The task is to find the pressure at which MnCoNi6 (R-3m) has a lattice parameter a of 3.9480 Å, within 0.0060 Å. Each trial is a PET-OMat-S calculation in UPET. Only the settings 0, 4, 8 and 16 GPa can be computed. Intermediate values are not available.

Starting at 0 GPa, the result is 3.9811 Å.

Our value is too high at this stage. Since pressure usually shortens the lattice parameters, the next setting to try is 8 GPa, and it gives 3.9165 Å.

From a linear estimate, about 4.1 GPa should hit the target. The closest available setting is 4 GPa, and its result is 3.9505 Å.

This meets the target of 3.9480 Å within the tolerance, and the search ends after three runs.